## Which of the crystals that contain oxygen meets the effective hole mass requirement

Out of 12 crystals that contain oxygen, one with an effective hole mass of 0.478 mₑ is wanted, within 0.060 mₑ. The effective hole mass of each candidate is calculated separately, with revTPSS in VASP 6.6.1. The structures used here come from an earlier relaxation with LDA. From earlier calculations, the minimum direct gap is already known for each candidate. The values are as follows.

| candidate | structure | minimum direct gap (eV) |
|---|---|---|
| BaZr2PbO6 | Pm | 3.584 |
| HfTiPb2O6 | P4/mmm | 1.668 |
| ZrTiSn2O6 | P4mm | 1.665 |
| Lu2AlGaO6 | P-6m2 | 3.311 |
| ZrTiGe2O6 | I4mm | 2.478 |
| CaPt3PbO8 | R3m | 0.834 |
| Lu2GaBiO6 | P-6m2 | 2.931 |
| Si3SnO8 | P3m1 | 3.585 |
| TaSbO5 | Pm | 2.449 |
| TiSnPb2O6 | P4/mmm | 1.867 |
| ZrTiPb2O6 | P4/mmm | 1.677 |
| ZrTiGe2O6 | P4mm | 2.386 |

Since earlier results for crystals that contain oxygen mostly pair a larger minimum direct gap with a larger effective hole mass, the minimum direct gap of each candidate serves as a guide to its effective hole mass.

1. The first candidate is HfTiPb2O6, and its effective hole mass comes out at 0.403 mₑ.
2. This is too low, so the next candidate has a larger minimum direct gap: TiSnPb2O6, whose minimum direct gap is 1.867 eV. It gives 0.453 mₑ.

With this result, the search for a crystal near 0.478 mₑ is complete.